For AlAs (rock salt), we search for the share of Al replaced by Ga that gives a lattice parameter a of 5.323 Å within 0.003 Å. The calculations use PET-MAD-S 1.6 in UPET. Calculations are possible at 0, 25, 50, 75 and 100 % and at no intermediate or further settings.

Our first run uses 50 % and returns 5.298 Å.

Since the result is too low and one run does not fix the direction, a second run follows at 75 %. It gives 5.311 Å.

A straight line through the two latest results crosses the target near 98 %. We therefore calculate at 100 %, the nearest setting, and get 5.324 Å.

The value falls within the tolerance, and the search concludes here.